## Pressure required for a target Fermi velocity in CuRuWMo (Pmm2)

The question is which pressure brings the Fermi velocity of CuRuWMo (Pmm2) to 3.960 ×10⁵ m/s, within 0.006 ×10⁵ m/s. Calculations with LDA in SIESTA answer it. The crystal structures were relaxed beforehand with r2SCAN. The available settings are limited to 0, 2.5, 5, 7.5 and 10 GPa.

The search begins at 0 GPa, with a result of 3.946 ×10⁵ m/s. The first run used the setting at one end of the range, and its value came out too low. That leaves only the settings on one side, so 2.5 GPa is tried next. It gives 3.976 ×10⁵ m/s. Settings 0 GPa and 2.5 GPa are neighbours, and the target 3.960 ×10⁵ m/s falls between their results. Both lie outside the tolerance, so no setting is accepted. 0 GPa comes closest, with 3.946 ×10⁵ m/s. By linear interpolation the target corresponds to roughly 1.2 GPa.